Which of the crystals of two elements has the wanted bulk modulus

Problem: which of 12 crystals of two elements has a bulk modulus of 132.04 GPa, within 8.00 GPa? The bulk modulus is calculated with optB88-vdW in CP2K, one candidate at a time.

From earlier calculations, the candidates have the volumes per atom shown in the table.

```
candidate	volume per atom (Å³)
NbAs (I4_1md)	18.015
BP (wurtzite)	11.826
AlRu (CsCl type)	13.560
TiC (rock salt)	10.207
HfN (rock salt)	11.591
Te2S (Fmmm)	31.080
GaP (P6_3/mmc)	25.346
RuSe2 (Pa-3)	18.490
TaP (rock salt)	16.308
TaAs (I4_1md)	17.804
MgS (rock salt)	18.005
AlAg3 (Cu3Au type)	17.421
```

Among crystals of two elements, a larger volume per atom has mostly gone with a lower bulk modulus in earlier results, so the search uses this as a guide.

First comes AlRu. Its bulk modulus is 200.27 GPa. Above the target: a larger volume per atom is needed, and RuSe2, at 18.490 Å³, gives 133.34 GPa. This is the crystal that was looked for, so the search ends here.